Candidates are taken from 11 crystals that contain hafnium and calculated one by one with UPET at the PET-OMAD-S level, until one has a volume per atom within 0.5 Å³ of 22.2 Å³. Each candidate is listed with its known mean atomic mass.

\begin{tabular}{lrr}
\hline
candidate & structure & mean atomic mass (u) \\
\hline
Sr2Hf2Pb2As & Cc & 145.9 \\
Hf2TiNbN4 & Pmn2\_1 & 69.2 \\
Hf3As2S3 & P-62m & 97.7 \\
HfTa4C5 & R-3m & 96.2 \\
HfNb2N3 & P4/mmm & 67.7 \\
HfCdAu2Sn2 & R3m & 153.7 \\
MgHf & Cmcm & 101.4 \\
HfMoN2 & C2/m & 75.6 \\
HfNiGe & half-Heusler & 103.3 \\
CaHf2W2S6 & P4/mmm & 87.0 \\
HfVSiGe & Cm & 82.5 \\
\hline
\end{tabular}

Trend used for selection, valid for crystals that contain hafnium: a higher mean atomic mass usually goes with a larger volume per atom, according to earlier results.

First calculated: HfTa4C5, with a volume per atom of 11.2 Å³.

Since the value is below the target, HfCdAu2Sn2 is chosen for its higher mean atomic mass (153.7 u). Result: 22.4 Å³.

Search complete: this crystal meets 22.2 Å³.